### Screening crystals that contain sulfur for a given band gap

Which of 9 crystals that contain sulfur has a band gap of 1.664 eV, within 0.100 eV? Candidates are calculated one at a time with LAK in VASP. Structural relaxation had been carried out beforehand with HSE06. The table lists the mean atomic mass of the candidates, which is already available.

```
candidate     structure  mean atomic mass (u)
ZnS                 R3m                    49
SrS3               Aea2                    46
AgSbS2             Pnma                    73
CuInS2            I-42d                    61
ZnS         zinc blende                    49
MgZn3Cd2S6         P31m                    53
SrAlGaS4         P4/nbm                    45
InS              I4/mmm                    73
Cd4TeSeS2            Cm                    90
```

For crystals that contain sulfur, earlier results indicate that the band gap is mostly smaller when the mean atomic mass is higher. This rule guided the next choice.

1. The first candidate is ZnS (zinc blende), with a band gap of 3.107 eV.
2. The value exceeds the target. Next is AgSbS2, whose mean atomic mass is higher, at 73 u. The result is 1.726 eV.

Since the result agrees with 1.664 eV, this crystal is the one that was looked for.